We want the volume per atom of GaCu2Ag (P4/mmm) to be 13.820 Å³, within 0.005 Å³, and vary the biaxial strain in the (001) plane to get there. The calculations use r2SCAN in VASP. Only the following settings can be run: 0, +1, +2 and +3 %.

The first run, at 0 %, gives 13.744 Å³. The value so far is too low. Since stretching a crystal usually gives it more volume, the next setting should lie on the side that corrects this, so the next run uses +2 %. It gives 13.819 Å³. That is close enough to the target 13.820 Å³, and the search ends after two runs.